In this section I try to find which of 12 crystals that contain titanium has a formation energy of -3.06 eV/atom to within 0.10 eV/atom, calculating the formation energy of one candidate after another with MACE-MPA-0 in MACE 0.3.16.

From earlier calculations, the mean nearest-neighbour distance is available for every candidate, as shown in the following table.

| candidate | mean nearest-neighbour distance (Å) |
|---|---|
| TiGeO4 (P321) | 1.78 |
| TiSiO4 (F-43m) | 1.66 |
| TiSnS (P3m1) | 2.58 |
| TiWSi (Cmcm) | 2.63 |
| TiSiN2O (Cm) | 1.73 |
| TiCo8W3 (P-4m2) | 2.46 |
| CaMgTi4O8 (Amm2) | 2.06 |
| Hf2Ti2MoN5 (Imm2) | 2.16 |
| Zr2TiNbN4 (Pmmm) | 2.21 |
| HfTi3N4 (Cmmm) | 2.15 |
| TiSiC2 (R3m) | 1.93 |
| Ti2CoPtSi2 (P2_1/m) | 2.41 |

For crystals that contain titanium, earlier results indicate that a larger mean nearest-neighbour distance usually goes together with a higher formation energy. This helped in deciding which candidate to try.

I started with Ti2CoPtSi2, and its formation energy comes out as -0.94 eV/atom. Since the result is too high, I chose a crystal with a smaller mean nearest-neighbour distance next, namely TiSiN2O (1.73 Å), and it gives -1.77 eV/atom. This is too high, so the next candidate should have a smaller mean nearest-neighbour distance: TiSiO4, with a mean nearest-neighbour distance of 1.66 Å, which gives -3.04 eV/atom. This is close enough to the target of -3.06 eV/atom, so this crystal is the one that was sought, found after three runs.